### Finding the biaxial strain in the (010) plane that gives TiAl6Ru3 (Amm2) a target density

Using the unnamed code at the PBEsol level, we search for the biaxial strain in the (010) plane that brings the density of TiAl6Ru3 (Amm2) to 6.03 g/cm³ within 0.02 g/cm³. Within this study, simulations are restricted to -1, 0, +1 and +2 %.

At 0 %, the initial calculation yields 6.08 g/cm³. Physical reasoning sets the next step: stretching a crystal usually lowers its density. As the value is too high, the search continues at +1 % and obtains 6.00 g/cm³. Although the target of 6.03 g/cm³ falls between the results for 0 % and +1 %, neither neighbouring setting is within the tolerance. The nearest result, 6.00 g/cm³, comes from +1 %. Interpolating linearly gives an estimate of about +0.6 %.